**BN (zinc blende): finding the right share of N replaced by P for a target lattice parameter a**

Here's the question. At what share of N replaced by P does the lattice parameter a of BN (zinc blende) reach 4.13 Å, within 0.05 Å? We answer it with r2SCAN calculations in VASP 6.6.1. The choices are 0, 25, 50, 75 and 100 %. Those are the only settings we can run.

The first run is at 100 %, and it gives 4.53 Å.

Too high at the extreme setting. So we can drop that end and look only the other way. 50 % is next. The result is 4.11 Å. Close enough to 4.13 Å. We can stop.